For SrTe (rock salt), the question is which biaxial strain in the (111) plane yields a minimum direct gap of 2.29 eV within 0.01 eV. Calculations with PBEsol, carried out in Quantum ESPRESSO 7.5, provide the answer. It should be kept in mind that the calculations were restricted to 0, +1.2, +2.4 and +3.6 %.

At +1.2 %, the initial run returns 2.26 eV. The value is too low, but with only one point the direction is unclear. A run at 0 % gives 2.29 eV. The value falls within the tolerance, and the search stops here, having used two runs.